### Matching a target ionisation energy within films that contain sulfur

Among 16 films that contain sulfur we look for a crystal whose ionisation energy is 6.33 eV to within 0.06 eV. Each candidate is calculated separately with PBEsol, using VASP. All calculations used structures previously relaxed with PBE. Earlier calculations give the following values of band gap for the candidates.

| candidate | crystal structure | film | band gap (eV) |
|---|---|---|---|
| GaInS3(010) | Cm | 7.7 Å | 1.881 |
| LiScS2(11-20) | R-3m | 5.5 Å | 1.005 |
| Pb6SeS5(110) | P2/m | 11.1 Å | 0.805 |
| Cd3Te2S(100) | I-4m2 | 6.8 Å | 1.150 |
| Al2CS(11-20) | R-3m | 6.4 Å | 0.436 |
| AlInS3(11-20) | R3c | 9.5 Å | 1.304 |
| ZnCdSeS(11-20) | P3m1 | 6.1 Å | 1.970 |
| Li4SiGeS6(010) | Cm | 17.7 Å | 2.308 |
| TiCu4S4(001) | I-42m | 21.4 Å | 0.940 |
| Hg2SeS(11-20) | P3m1 | 8.7 Å | 0.853 |
| BaSeS(010) | Cc | 9.9 Å | 1.205 |
| CdHgSeS(11-20) | P3m1 | 8.6 Å | 1.161 |
| CdZnS2(11-20) | R3m | 4.0 Å | 2.372 |
| GeSnTeS(010) | Cm | 6.3 Å | 0.509 |
| In2TeS(100) | Pmn2_1 | 8.5 Å | 1.133 |
| AgGaS2(110) | I-42d | 4.1 Å | 2.423 |

For films that contain sulfur, earlier results indicate that a larger band gap mostly goes with a higher ionisation energy. The search uses this relation. We start with Cd3Te2S(100), which gives 5.33 eV. This is too low, so a crystal with a larger band gap is taken next: Li4SiGeS6(010), with 2.308 eV. It gives 5.94 eV. The last value is too low. Choosing a larger band gap leads to AgGaS2(110), with a band gap of 2.423 eV, which gives 6.36 eV. With a result this close to 6.33 eV, this crystal is the one looked for, and the search is complete.